We screen 8 crystals of space group R3m for a transverse speed of sound of 2.134 km/s, within 0.060 km/s, calculating one candidate after another with PBEsol in VASP 6.6.1.

The candidates, with their known mean atomic mass:

```
candidate    mean atomic mass (u)
Ge4Te3S                     88.17
Al7Sb2As2P3                 48.23
Mg2TeSe                     63.80
Zn5Te3Se2                   86.76
WSiC2                       58.99
HfNbC                       94.47
AlGaIn2Sb4                 101.67
Cd5Te4Se                   115.14
```

For crystals of space group R3m, earlier results show that a higher mean atomic mass mostly goes with a lower transverse speed of sound, and the choice of candidates follows this.

The search begins with Ge4Te3S, at 2.227 km/s.

The result is too high. Next is HfNbC, whose mean atomic mass is higher (94.47 u), giving 2.215 km/s.

The value is above the target. A candidate with a higher mean atomic mass, AlGaIn2Sb4 at 101.67 u, gives 2.111 km/s.

This lies within tolerance, so this crystal is the one sought.